**Selection of a crystal with a chosen ionisation energy from films with (010) faces that contain selenium**

The goal is a crystal with an ionisation energy of 4.408 eV, within 0.090 eV, from among 13 films with (010) faces that contain selenium. Each candidate is computed separately using HSE06@PBE in GPAW. Prior to the calculations, each structure was relaxed using PBEsol.

The table lists the band gap of each candidate, taken from earlier calculations.

```
candidate	crystal structure	film	band gap (eV)
SnPb2TeSe2(010)	Imm2	12.4 Å	1.0
BiSbSe3(010)	Cc	7.5 Å	1.7
Ga4TeSe5(010)	–	12 Å, Te at the surface	1.9
AlGaSe3(010)	Cm	7.6 Å	1.8
BiSbTe2Se(010)	Cm	4.2 Å	1.8
ZrHfSeO3(010)	–	10 Å, Se at the surface	3.1
Na3AlGeSe(010)	Ima2	20.6 Å	0.9
Cd3Se2S(010)	Imm2	6.4 Å	2.4
Hf3Sn3Se4O8(010)	–	7 Å, Se at the surface	1.4
Zn3SeS2(010)	Imm2	11.6 Å	3.1
Ga4Se5S(010)	–	12 Å, S at the surface	2.2
Ag2Se(010)	Cmcm	15.5 Å	1.6
RbBSe3(010)	P2_1/c	12.3 Å	2.6
```

Among films with (010) faces that contain selenium, a larger band gap has mostly gone with a higher ionisation energy in earlier results. The choice of candidates follows this.

Starting with Cd3Se2S(010), the result is 6.313 eV. The result exceeds the target. The next candidate should have a smaller band gap, and SnPb2TeSe2(010), at 1.0 eV, is chosen. It yields 4.374 eV. The search is complete. This crystal is the one that was looked for.